Sought is the biaxial strain in the (001) plane at which ZrNbPb2O6 (P4/mmm) has a density of 7.891 g/cm³, within 0.020 g/cm³. Calculations with SevenNet-0 in SevenNet 0.13.0 are used. Calculations can be carried out only at -1, 0, +1 and +2 %.

Starting at 0 %, the result is 8.006 g/cm³. It is known that stretching a crystal usually lowers its density. With the current value too high, +1 % was therefore chosen next, and 7.899 g/cm³ was obtained. The result at +1 %, 7.899 g/cm³, meets the target of 7.891 g/cm³. Two runs were needed in total.